Search over strain along [110] under uniaxial stress for a target volume per atom in Si5Ge3 (P-43m)

Below, the strain along [110] under uniaxial stress is varied for Si5Ge3 (P-43m) until its volume per atom lies within 0.01 Å³ of 20.92 Å³. The calculations were done in GPAW 26.7.0 with PBEsol. Results can be looked up for the settings -2.25, -1.5, -0.75 and 0 %, but not for any intermediate setting.

The first run, at 0 %, gives 21.10 Å³. Given that the value is too high and that stretching a crystal usually gives it more volume, the appropriate next setting is −1.5 %. It yields 20.92 Å³. This meets the target within the tolerance. In total the search took two runs.